Using PBEsol in VASP, we look for the share of S replaced by Se at which PtS (P4_2/m) has a volume per atom of 16.827 Å³, give or take 0.100 Å³. Only the settings 0, 12.5, 50, 75 and 100 % can be used for runs.

The search begins with a run at 75 %, which gives 18.759 Å³.

Since the result is too high and a single point says nothing about the direction, we add a run at 100 %, which gives 19.456 Å³.

A linear estimate based on the last two runs points to about 6 %. At 0 %, the closest setting available, we obtain 16.807 Å³.

With that, the target is reached within the tolerance and the workflow stops.